We want the strain along [100] under uniaxial stress at which WMo3O12 (Pm) has a band gap of 1.60 eV. A deviation of up to 0.03 eV is acceptable. The calculations use rVV10 in VASP. Runs are available only at -1.5, -0.75, 0, +0.75 and +1.5 %.

The first run, at 0 %, gives 1.43 eV. The value lies below the target. One point does not fix the direction. So we try -1.5 % next, which gives 1.12 eV.

Draw a straight line through the last two results. It meets the target near +0.82 %. We run the nearest setting, +0.75 %, and get 1.58 eV. That result is close enough to the target of 1.60 eV. The search stops here.